For MoS2 (P6_3/mmc), I searched for the strain along [1-100] under uniaxial stress that brings the minimum direct gap to 1.79 eV ± 0.01 eV. All runs used r2SCAN in Quantum ESPRESSO. Before these calculations, I relaxed all structures with PBE+D3(BJ). Calculations can be carried out at -1.6, -0.8, 0, +0.8 and +1.6 % and at no other setting.

I started at 0 % and obtained 1.83 eV. With the value too high and only one run done, I chose -0.8 % as a probe. It gave 1.87 eV. The linear estimate from the two latest runs is +0.80 %. Taking the nearest setting, +0.8 %, I obtained 1.79 eV. The result lies within the tolerance of the target, so no further runs are needed.

All of the runs above are summarized in the following table, in chronological order.

```
strain (%)  minimum direct gap (eV)
0                              1.83
-0.8                           1.87
0.8                            1.79
```